Using rigid-ion Morse in LAMMPS, we calculate the surface energy of 10 films with (001) faces one at a time until we find one at 2.795 J/m², within 0.060 J/m². The table below lists the mean nearest-neighbour distance of each candidate, taken from earlier calculations.

```
candidate       crystal structure    film  mean nearest-neighbour distance (Å)
SnO2(001)                    Pbcn   7.9 Å                               1.9873
SrCoGe2O6(001)               C2/c  10.5 Å                               1.8228
LiFeO2(001)              I4_1/amd   4.1 Å                               2.0028
CoO(001)                rock salt  16.7 Å                               2.1187
GeO2(001)                P4_2/mnm   4.4 Å                               1.7450
Ba2ZrO4(001)               I4/mmm  20.2 Å                               2.2890
TiO2(001)                    C2/m  12.5 Å                               1.8259
MgO(001)                rock salt  12.7 Å                               2.1165
CaO(001)                rock salt   4.8 Å                               2.3875
LiAlO2(001)              P4_12_12  14.1 Å                               1.7563
```

For films with (001) faces, previous results suggest that the mean nearest-neighbour distance and the surface energy tend to move in opposite directions: a larger mean nearest-neighbour distance mostly means a lower surface energy. The search makes use of this.

1. We started with LiAlO2(001), which gives 2.001 J/m².
2. Too low. We therefore moved to a smaller mean nearest-neighbour distance and took GeO2(001), with 1.7450 Å. It yields 2.821 J/m².

This is within the tolerance, so this crystal is the one sought.